The density of Si5Ge3Sn4 (Cm) should come to 4.68 g/cm³, within 0.02 g/cm³. I searched for the pressure that does this, using PET-MAD-S 1.6 in UPET. The calculations can only be done at 0, 2, 4, 6 and 8 GPa, so those are the values to pick from.

I began with a run at 0 GPa. It came out at 4.30 g/cm³.

So far the value is too low. Since pressure raises the density, the next setting should be 2 GPa. It gives 4.44 g/cm³.

A straight line through the two latest results hits the target near 5.4 GPa. The nearest setting is 6 GPa, and there the result was 4.68 g/cm³.

This lies within the tolerance of the target. The search took three runs.